## Si5GeN8 (Pm): the share of Si replaced by Sn required for a given effective electron mass

The share of Si replaced by Sn at which the effective electron mass of Si5GeN8 (Pm) reaches 0.47 mₑ, within 0.01 mₑ, was determined by calculations with PBEsol in VASP 6.6.1. Runs can only be carried out at the following settings: 0, 40, 60 and 80 %.

First, a run at 80 % was made, giving 0.17 mₑ. Since the first run already used an extreme setting and its value came out too low, the search could only continue in one direction. The next run was made at 60 %, which gave 0.24 mₑ.

The last step went the right way but not far enough, so 0 %, further on, was run next. It gave 0.47 mₑ. The tolerance is met by this value, so the search was concluded.